Target: a volume per atom of 18.274 Å³, within 0.600 Å³. Candidates: 12 crystals that contain sodium. Each is calculated in turn with PBE in SIESTA.

Known mean atomic masses of the candidates:

```
candidate,structure,mean atomic mass (u)
Na3As,P6_3/mmc,36.0
Na4NbSbAs4,I222,60.6
Na2LiC3N3O3,Cm,14.9
NaHg2,cubic Laves,141.4
NaC,Immm,17.5
NaCa2LiSi2H2O8,P1,18.5
K2NaAu3Sb2,R-3m,117.0
Na3VP2Cl2,Fmm2,31.6
Na2Ca2SbAs,P4mm,53.8
NaVO3,C2/c,24.4
Na6GeS,P-6m2,30.3
NaVS2,R3m,34.5
```

The choice of candidates relies on earlier results for crystals that contain sodium. There, the volume per atom mostly rises with the mean atomic mass. Those with a higher mean atomic mass mostly have a larger volume per atom.

The search starts with K2NaAu3Sb2. The calculated volume per atom is 29.367 Å³. The last result is too high. A crystal with a lower mean atomic mass is next. This is Na2Ca2SbAs, with a mean atomic mass of 53.8 u. It gives 32.853 Å³. The step to Na2Ca2SbAs went the wrong way. The mean atomic mass is therefore not the only factor. Since the value is too high, NaC follows. Its mean atomic mass of 17.5 u is lower. The calculation gives 17.890 Å³. This crystal matches the target of 18.274 Å³. The search is complete after three runs.